The aim here is to find the biaxial strain in the (001) plane that gives YAl3O6 (C2/m) a density of 3.756 g/cm³, within 0.008 g/cm³. I ran the calculations with MACE-MPA-0 in MACE. The settings are limited to -1.5, -0.75, 0, +0.75 and +1.5 %, so any run has to use one of them.

The search began at 0 %, with a result of 3.788 g/cm³. The current value is too high. Stretching a crystal usually lowers its density, so I chose +1.5 % as the next setting. It gave 3.714 g/cm³. A straight line through the last two runs reaches the target at about +0.65 %. The nearest setting available is +0.75 %, and it gave 3.751 g/cm³. Since this lies within the tolerance, no further runs were needed. The search took three runs in total.